Using UPET 0.3.1 with PET-OMat-S, the maximum zone-centre phonon frequency without LO shift was computed candidate by candidate to find which of 11 crystals that contain barium comes to 160.0 cm⁻¹ within 20.0 cm⁻¹. The volume per atom of each candidate, known from earlier calculations, is listed in the following table.

```
candidate              volume per atom (Å³)
BaAgBi (P6_3/mmc)                    34.362
Ba3HfSn2S9 (Cmmm)                    25.950
Ba2ZrPbO6 (P4/mmm)                   15.762
BaMnO2 (R-3m)                        16.079
BaCrSb2 (I4/mmm)                     31.186
Ba2TaSbO6 (P4/mmm)                   15.567
BaSrSi (half-Heusler)                40.142
BaNi2GePb (I4mm)                     22.814
Ba2AlSb (Amm2)                       38.199
BaPd2As2 (I4/mmm)                    21.630
BaCaMn2O6 (P-6m2)                    13.368
```

Among crystals that contain barium, a larger volume per atom has mostly gone with a lower maximum zone-centre phonon frequency without LO shift in earlier results, and the choice of candidates follows this trend. To begin, BaCrSb2 is taken, giving a maximum zone-centre phonon frequency without LO shift of 200.5 cm⁻¹. The value lies above the target. The search therefore moves to Ba2AlSb, whose volume per atom of 38.199 Å³ is larger, and obtains 211.2 cm⁻¹. Against the expectation from the volume per atom, Ba2AlSb moves the result away from the target, showing that other factors matter as well. As the value is above the target, BaSrSi is chosen next for its larger volume per atom of 40.142 Å³, and it gives 167.2 cm⁻¹. Because this result lies within the tolerance, this crystal is the one sought, identified after three runs.